### Tuning the mean nearest-neighbour distance of InFe2AgTe4 (I-42m) by biaxial strain in the (001) plane

The mean nearest-neighbour distance of InFe2AgTe4 (I-42m) should come to 2.604 Å, within 0.001 Å. The biaxial strain in the (001) plane that achieves this is sought with PBEsol in VASP. Runs are possible only at -1.5, 0, +0.75 and +1.5 %.

Starting at 0 % yields 2.600 Å. So far the result is too low, and stretching a crystal usually moves its atoms apart. That points to +1.5 %, which gives 2.609 Å.

A straight line through the last two runs reaches the target near +0.67 %. The nearest available setting is +0.75 %, which gives 2.604 Å. Close enough to 2.604 Å. The search stops after three runs.

All runs described above are listed below in the order they were made.

| strain (%) | mean nearest-neighbour distance (Å) |
|---|---|
| 0 | 2.600 |
| 1.5 | 2.609 |
| 0.75 | 2.604 |